### Search over strain along a shortest lattice vector under uniaxial stress for a target minimum direct gap in PtSnSeS3 (single layer)

The question here is at which strain along a shortest lattice vector under uniaxial stress the minimum direct gap of PtSnSeS3 (single layer) reaches 1.327 eV, within 0.010 eV. We answer it with calculations using PBEsol in Quantum ESPRESSO 7.5. The structures used here are not relaxed with the same method. They were relaxed earlier with PBE. Keep in mind that runs exist for 0, +1.5, +3 and +6 % only.

Starting at +3 %, we obtain 1.479 eV. This value is too high. With only one run we cannot tell in which direction to move, so we try +1.5 % next and get 1.529 eV.

A linear estimate from the last two runs puts the target near +7.6 %. We use the closest available setting, +6 %, and get 1.333 eV. This is within the tolerance, so the search stops here.